Goal: find the strain along [010] under uniaxial stress that gives Nb2MoO8 (Cmm2) a minimum direct gap of 3.06 eV, to within 0.01 eV. Method: HSE06 in VASP. Only -3.6, -2.4, -1.2 and 0 % can be used as settings.

The first run is at -3.6 %. It gives 3.23 eV. The first run used the setting at one end of the range, and its value came out too high. Only settings on one side remain, so -2.4 % is next. It gives 3.18 eV. The last two runs define a straight line. It meets the target at roughly +0.5 %. At 0 %, the nearest setting, we get 3.06 eV. The result lies within the tolerance, so the search is over.